In this example we wanted to know at which biaxial strain in the (001) plane the volume per atom of Ge2SiN4 (I-42d) reached 11.017 Å³, within 0.020 Å³. We answered this with PBE calculations in VASP. We could only run calculations at -2, -1, 0, +1 and +2 %, so we limited the search to these settings.

We began with a run at 0 %, which gave 11.129 Å³. At this point the value was too high. We knew that stretching a crystal usually gives it more volume, so we chose -2 % as the next setting, on the side that this pointed to. It gave 10.925 Å³.

A linear estimate from the last two runs put the target near -1.1 %. We used -1 %, the closest setting we could take, and obtained 11.026 Å³. This was within the tolerance, so the search stopped here.

The runs described so far are gathered in the following table, in the order in which they were done.

```json
[
  {"strain (%)": 0, "volume per atom (Å³)": 11.129},
  {"strain (%)": -2, "volume per atom (Å³)": 10.925},
  {"strain (%)": -1, "volume per atom (Å³)": 11.026}
]
```